**Search for a wanted ionisation energy among films with (110) faces**

Out of 15 films with (110) faces, one with an ionisation energy of 4.6 eV is wanted, within 0.1 eV. The ionisation energy of each candidate is calculated separately, with PBEsol in Quantum ESPRESSO.

The following table gives the band gap of the candidates, based on earlier calculations.

| candidate | crystal structure | film | band gap (eV) |
|---|---|---|---|
| Ga2AsN(110) | C2/m | 3.4 Å | 0.37 |
| CdTe(110) | zinc blende | 6.9 Å | 1.49 |
| ScAl2InN4(110) | Imma | 8.7 Å | 1.43 |
| Ga3AsP2(110) | Cmc2_1 | 3.8 Å | 2.04 |
| Sc4GaN5(110) | C2/m | 5.9 Å | 1.09 |
| Si(110) | diamond | 5.8 Å, H-capped | 1.39 |
| BeTe(110) | zinc blende | 5.9 Å | 1.04 |
| MgZnO2(110) | P4/mmm | 10.6 Å | 1.31 |
| AlSb(110) | zinc blende | 4.4 Å | 1.36 |
| SnS(110) | Pnma | 3.8 Å | 0.86 |
| YVO4(110) | I4_1/amd | 10.1 Å | 2.75 |
| Sc2Si2O7(110) | C2/m | 10.2 Å | 4.24 |
| CsKF2(110) | P4/mmm | 8.6 Å | 4.47 |
| Si3Ge(110) | Pmn2_1 | 10.4 Å, H-capped | 1.26 |
| Si2N2O(110) | Cmc2_1 | 4.7 Å | 3.38 |

The selection is guided by a trend seen in earlier results for films with (110) faces: a larger band gap mostly comes with a higher ionisation energy. First, YVO4(110) is calculated, giving 7.6 eV. The result is above the target. We therefore move to a crystal with a smaller band gap, namely Ga2AsN(110) (0.37 eV), which gives 4.6 eV. The result lies within the tolerance, which makes this the crystal the search set out to find.